This search sought the share of Zn replaced by Mg giving Zn5CdO6 (Cm) a formation energy of -2.16 eV/atom, within 0.05 eV/atom. All runs used MACE-MPA-0+D3(BJ) with MACE. Runs were possible only at 0, 20, 60, 80 and 100 %.

A first calculation at 20 % returned -1.70 eV/atom. One run above the target left the direction open, so the next was made at 0 %. It gave -1.49 eV/atom.

The last two results, joined by a straight line, pointed to about 64 %. The nearest setting was 60 %, which gave -2.13 eV/atom. The tolerance was met at this point, and the search for -2.16 eV/atom was complete.